At which biaxial strain in the (001) plane the band gap of Ta2O5 (Pmmn) reaches 2.65 eV, within 0.02 eV, is determined below by a series of r2SCAN calculations in the unnamed code. The available runs are restricted to the settings 0, +1.5, +3 and +4.5 %.

The search starts at +4.5 %, where the result is 2.55 eV.
Because the initial run was made at the extreme setting and its value was too low, the search could continue in one direction only. At +3 % the value is 2.60 eV.
Drawing a straight line through the two most recent results gives about +1.5 % for the target. The run at +1.5 %, the nearest available setting, gives 2.65 eV.
The result agrees with the target of 2.65 eV within the tolerance, so no further run is needed.

The runs described above are listed below in the order in which they were performed.

| strain (%) | band gap (eV) |
|---|---|
| 4.5 | 2.55 |
| 3 | 2.60 |
| 1.5 | 2.65 |